This section follows a search among 8 crystals of space group P4/nmm that contain oxygen for a band gap of 3.4 eV, within 0.1 eV, in which the candidates are calculated one at a time with PBE in GPAW 26.7.0. The crystal structures used here had been relaxed beforehand with PBEsol.

What is known in advance is the mean atomic mass of each candidate, set out below.

| candidate | mean atomic mass (u) |
|---|---|
| Li2TiSiO5 | 18.87 |
| Li2ZrSiO5 | 23.69 |
| VPO5 | 23.13 |
| MoO3 | 35.99 |
| WO3 | 57.96 |
| CdHgO2 | 86.25 |
| WPO5 | 42.12 |
| VCuTeO | 64.52 |

Earlier results for crystals of space group P4/nmm that contain oxygen show that those with a higher mean atomic mass mostly have a smaller band gap. This guides the choice among the candidates. Taking WO3 as the first candidate, we obtain a band gap of 0.6 eV. As the last result is too low, we move to VPO5, whose mean atomic mass is lower at 23.13 u, and obtain 1.5 eV. Being too low, this points towards a lower mean atomic mass. The candidate Li2TiSiO5, with a mean atomic mass of 18.87 u, gives 3.4 eV. This is the crystal that was sought, and the search ends here.